Question: what share of Sb replaced by P gives GaSb (zinc blende) a Debye temperature of 363 K, within 9 K? Runs at several settings with PET-MAD-S 1.6 in UPET answer it. Only the following settings can be run: 0, 25, 50, 75 and 100 %.

A first calculation at 50 % gives 313 K.

The value is below the target. With a single point the direction is not yet known, so we try 0 % next and get 246 K.

The direction was wrong, so we turn around and run at 75 %. The result is 361 K.

Since this lies within the tolerance, the setting is accepted and the search ends.